Finding the biaxial strain in the (001) plane that gives Nb5V2C3N4 (Imm2) a chosen density

We want the biaxial strain in the (001) plane at which Nb5V2C3N4 (Imm2) has a density of 7.52 g/cm³. A deviation of up to 0.02 g/cm³ is acceptable. The calculations use PBEsol in Quantum ESPRESSO. Runs are available only at -2.4, -1.2, 0, +1.2 and +2.4 %.

First run: at -1.2 %, the result is 7.77 g/cm³. So far the value is too high. We know that stretching a crystal usually lowers its density. The search therefore moves to 0 %. The result is 7.67 g/cm³. The last step helped but fell short. Going on to +1.2 % gives 7.56 g/cm³. The direction was correct. The step was too short. At +2.4 %, further along, the value is 7.45 g/cm³. The search ends without a match. Settings +1.2 % and +2.4 % sit next to each other. Their results enclose 7.52 g/cm³. Neither is close enough. The best run is +1.2 %, giving 7.56 g/cm³. A linear estimate places the target at about +1.6 %.